The aim is to find the share of As replaced by Sb at which the density of InAs (zinc blende) reaches 5.636 g/cm³, to within 0.004 g/cm³. This is determined from calculations with PBEsol in VASP 6.6.1. Results can only be obtained for 0, 25, 50, 75 and 100 %.

The first run, at 75 %, gives 5.652 g/cm³. As the result is too high and the direction is not yet known, a further run is made at 100 %. This gives 5.661 g/cm³. The last two runs, joined by a straight line, reach the target at approximately 31 %. The next run is therefore at 25 %, which gives 5.609 g/cm³. Between 25 % and 75 % the value must pass the target. At 50 %, in between, the result is 5.637 g/cm³. The result is within the tolerance, and no further runs are needed. An interpolation between the runs puts the point of exactly 5.636 g/cm³ at roughly 49.1 %.